Which of 13 crystals of space group I4/mcm has an effective hole mass of 0.4 mₑ, within 0.1 mₑ? To find out, we calculate the effective hole mass of one candidate after another with PBE in VASP. Earlier calculations provide the minimum direct gap for every candidate, as summarised below.

| candidate | minimum direct gap (eV) |
|---|---|
| LiInTe2 | 0.582 |
| ScInO3 | 1.490 |
| Ba4NaSb3O | 0.927 |
| KSn2Cl5 | 3.125 |
| LaLuO3 | 3.025 |
| KBa4P3O | 1.351 |
| ScBiO3 | 1.274 |
| SrZrO3 | 3.707 |
| GaBiO3 | 1.524 |
| RbInTe2 | 1.339 |
| AlBiO3 | 1.721 |
| InTlTe2 | 0.764 |
| LaAlO3 | 3.675 |

For crystals of space group I4/mcm, previous results indicate that the effective hole mass is mostly larger where the minimum direct gap is larger. This trend is used to choose candidates.

Starting with SrZrO3, we obtain an effective hole mass of 2.3 mₑ. That is above the target, so we choose LiInTe2, whose minimum direct gap of 0.582 eV is smaller. It gives 0.4 mₑ. It matches the target of 0.4 mₑ within the tolerance, and the search stops after two runs.